The question is at what pressure the density of ScAg (CsCl type) reaches 6.52 g/cm³, to within 0.03 g/cm³. It is answered by calculations with r2SCAN in the unnamed plane-wave code. The set-up allows 0, 2.5, 5, 7.5 and 10 GPa only, so any answer has to come from one of these.

At 0 GPa the calculation returns 6.37 g/cm³. Current result too low. Physically, pressure raises the density. That points towards 5 GPa, which returns 6.70 g/cm³. Drawing a straight line through the last two points puts the target near 2.3 GPa. We run the nearest available setting, 2.5 GPa, and get 6.54 g/cm³. That is within the tolerance of the target, so the search stops here after three runs.